Minimum direct gap of ZnCdSi2O6 (Cm) as a function of biaxial strain in the (010) plane

The aim is to find the biaxial strain in the (010) plane at which ZnCdSi2O6 (Cm) has a minimum direct gap of 1.642 eV within 0.020 eV, using PBEsol calculations in VASP 6.6.1. Runs are available only at -1.5, -0.75, 0, +0.75 and +1.5 %.

The search starts at 0 %, where the value is 1.391 eV. This is too low, and one run does not show which way to go, so a second run is made at +1.5 %. It gives 1.154 eV. From the last two runs, a straight line places the target at roughly -1.59 %, so the nearest available setting, -1.5 %, is run next and gives 1.637 eV. The value falls inside the tolerance, and the search ends here.

The following table gives every run in the sequence in which it was carried out.

```
strain (%)  minimum direct gap (eV)
0                             1.391
1.5                           1.154
-1.5                          1.637
```